The density is to be 9.553 g/cm³, within 0.200 g/cm³, for one of 11 crystals that contain hafnium. Candidates are calculated singly with PBE, using the unnamed code.

Known values of mean atomic mass for the candidates:

| candidate | structure | mean atomic mass (u) |
|---|---|---|
| KLaHf2O6 | P4/mmm | 63.1 |
| HfB2 | P6/mmm | 66.7 |
| ZrHfN | Pmn2_1 | 94.6 |
| ZrHfSiGeO8 | Pmmm | 41.5 |
| HfWCN | P3m1 | 97.1 |
| SrHf2SnO6 | Pmm2 | 65.9 |
| HfGe3O8 | I4/mmm | 43.7 |
| HfMoO5 | Pm | 50.6 |
| BaCaHf2O6 | I-42m | 63.0 |
| BaCaHf2O6 | P4/mmm | 63.0 |
| HfSe2 | P4_2/nmc | 112.1 |

Among crystals that contain hafnium, a higher mean atomic mass has mostly gone with a higher density in earlier results, and we use this to choose. The calculation for HfWCN, taken first, gives 14.237 g/cm³. Too high. We therefore take HfMoO5, whose mean atomic mass is lower (50.6 u), and obtain 6.017 g/cm³. A straight line through the last two results puts the target at a mean atomic mass of about 70.6 u. Of those left, HfB2 is nearest (66.7 u) and gives 11.123 g/cm³. Above target, so the next candidate has a lower mean atomic mass. This is BaCaHf2O6 (I-42m), at 63.0 u, giving 7.468 g/cm³. Too low, so SrHf2SnO6 is tried next, with its higher mean atomic mass of 65.9 u. Result: 7.551 g/cm³. Hence the search for the target of 9.553 g/cm³ ends after five runs with no match. Both the guiding rule and the results obtained call for a mean atomic mass between 65.9 u and 66.7 u, and none of the candidates still untried meets this. The nearest was HfB2's value of 11.123 g/cm³.